For Mg3CdTeS3 (P3m1), the biaxial strain in the (0001) plane is sought at which the band gap equals 0.620 eV to within 0.010 eV. The runs are done with LDA in CP2K. The crystal structures were relaxed beforehand with r2SCAN. Runs are available only at -1, 0, +1 and +2 %.

A first calculation at 0 % yields 0.701 eV.

With the result too high and only one run so far, a second is made at +1 %: 0.775 eV.

A straight line through the last two runs reaches the target at about -1.1 %. The nearest available setting, -1 %, gives 0.617 eV.

This is within the tolerance. The search ends after three runs.